# The effective electron mass of crystals of space group C2 and the search for a target value

The task is to find, among 10 crystals of space group C2, a crystal with an effective electron mass of 0.85 mₑ within 0.03 mₑ. We calculate one candidate after another with PBEsol, using VASP 6.6.1.

Earlier calculations give the band gap of each candidate, as listed below.

```
candidate,band gap (eV)
Sc2In2P3F3,0.36
HfSi2Ge3N8,1.79
Mg2Zn3HgO6,0.59
LiAgP2S6,1.18
Zn2GaIn3Te8,0.86
Al3InAg4Se8,0.71
MgZn5O6,1.00
Mg2Ge2SbAs3,0.46
KCuH2O2,2.29
LuYGe2O7,3.81
```

Earlier results show a trend for crystals of space group C2. When their band gap is larger, their effective electron mass is mostly larger as well, so I let this guide the choice.

We start with Mg2Zn3HgO6, whose effective electron mass comes out at 0.17 mₑ. To raise the result, we look for a crystal with a larger band gap. HfSi2Ge3N8, at 1.79 eV, gives 0.35 mₑ. With the result below the target, we turn to a larger band gap. The candidate KCuH2O2 has a band gap of 2.29 eV and gives 0.86 mₑ. This matches 0.85 mₑ within the tolerance, so the search ends here after three runs.